Using VASP with r2SCAN, runs at several settings were made to find the pressure at which the change in volume per atom of Fe2TeS6 (P4_2/mnm) is -13.862 %, within 0.500 %. Only the settings 5, 10, 15 and 20 GPa were available for the runs.

Starting at 20 GPa, the calculation returns -20.102 %. A value below the target was obtained in the first run, which used a setting at one end of the range. The search is therefore continued on the one remaining side, with 15 GPa. The result is -17.462 %. A straight line through the last two runs reaches the target at about 8.2 GPa, so the next run was made at the nearest available setting, 10 GPa, which gives -14.095 %. As this falls within the allowed deviation from -13.862 %, the search stopped here, having taken three runs in total.